# Finding the strain along [0001] under uniaxial stress that gives NaLiNb2O6 (R3) a target effective electron mass

At what strain along [0001] under uniaxial stress does the effective electron mass of NaLiNb2O6 (R3) reach 1.450 mₑ, within 0.004 mₑ? We answer this with r2SCAN calculations in VASP 6.6.1. Only -2.4, -1.6, -0.8 and 0 % can be used as settings for the runs.

Starting at 0 %, we obtain 1.366 mₑ. The opening run used the end setting and fell short. Only one side of the range is left to try, so the next run uses -1.6 %, giving 1.401 mₑ. That step went the right way but not far enough, so we moved on to -2.4 %, which gives 1.448 mₑ. That falls within the tolerance, which ends the search after three runs.